Which of 13 crystals that contain titanium has a formation energy of -1.4785 eV/atom, within 0.1000 eV/atom? Candidates are calculated one by one, using r2SCAN in the unnamed plane-wave code.

Previous calculations provide the mean nearest-neighbour distance for each candidate, as follows.

| candidate | structure | mean nearest-neighbour distance (Å) |
|---|---|---|
| ZrTiSi2Ge2 | F222 | 2.6383 |
| Ti3Ag | P6_3/mmc | 2.8268 |
| TiNi4SiO8 | F-43m | 1.8244 |
| TiRuCN | P3m1 | 2.0215 |
| Ti2AlO5 | Cmcm | 1.8886 |
| Ti2AlPt | P3m1 | 2.6988 |
| TiTaSi3Ge | C2 | 2.5561 |
| CaTi2PbSeO5 | Amm2 | 2.0241 |
| RbLuTi2O6 | Amm2 | 1.9936 |
| Ti3MoN4 | Pmmm | 2.1072 |
| Ti3Pb2O8 | C2/m | 1.9978 |
| Ti2W3 | Fmmm | 2.7271 |
| Ti2CoCu | P2_1/m | 2.4309 |

Among crystals that contain titanium, a larger mean nearest-neighbour distance has generally gone with a higher formation energy in earlier results, and the search is steered accordingly. The first calculation, for Ti3Pb2O8, yields -2.7081 eV/atom. The value falls short of the target. We therefore moved to TiTaSi3Ge, whose mean nearest-neighbour distance is larger at 2.5561 Å, and obtained -0.4287 eV/atom. The value exceeds the target. We therefore moved to Ti3MoN4, whose mean nearest-neighbour distance is smaller at 2.1072 Å, and obtained -1.5236 eV/atom. This crystal meets the requirement, and no further candidates need checking.